The search runs over 13 sheets that contain bromine. The target electron affinity is 4.838 eV, within 0.090 eV. One candidate at a time gets an r2SCAN calculation in VASP. From earlier calculations, we already know the band gap of each candidate. Here they are.

```
candidate  band gap (eV)
InBr                2.92
HgBr2               2.52
MgGeBr6             2.04
CuBrCl              0.58
NbS2Br2             1.90
Zn3CoBr8            1.70
GeBr2               2.66
PbBr2               3.19
CoBrCl              1.43
Cd2I2BrCl           2.98
CrFeBr6             1.20
ZrBr2               0.72
CrGaBr6             2.31
```

Earlier results for sheets that contain bromine show a trend. Those with a larger band gap mostly have a smaller electron affinity. We use this to guide the choice.

The first candidate is MgGeBr6. Its electron affinity comes out at 5.438 eV. The result is too high, so the next band gap should be larger. HgBr2 has 2.52 eV. It gives 4.804 eV. That is close enough to the target. This crystal is the one, and it took two runs to find.